Using PET-OMat-S in UPET 0.3.1, we look for the share of Zn replaced by Hg at which the volume per atom of ZnTe (P6_422) comes to 30.60 Å³, with a tolerance of 0.30 Å³. We can only run the calculations at 0, 33.3, 66.7, 83.3 and 100 %.

The search starts at 100 %, where the result is 32.83 Å³. I start at one end of the range, and the result is too high. This leaves settings on one side only. With 66.7 %, the value becomes 30.61 Å³. Since the value is within the tolerance, the search ends.